Thickness of a film with (11-20) faces and the density of states near the Fermi level of CoPdO2 (R-3m)

The aim was to find the thickness of a film with (11-20) faces at which the density of states near the Fermi level of CoPdO2 (R-3m) reached 0.72 states/eV per atom, within 0.02 states/eV per atom. Each run was a PBEsol calculation in CP2K. No runs were possible at settings other than 4.2, 5.6, 7 and 8.4 Å.

A first run was made at 7 Å, giving 0.57 states/eV per atom. The result lay below the target, and a second point was needed to find the direction. At 8.4 Å the value was 0.50 states/eV per atom.

The last step went the wrong way, so the next run was at 5.6 Å, on the other side. It gave 0.72 states/eV per atom. The result matched the target of 0.72 states/eV per atom within the tolerance, and no further runs were made.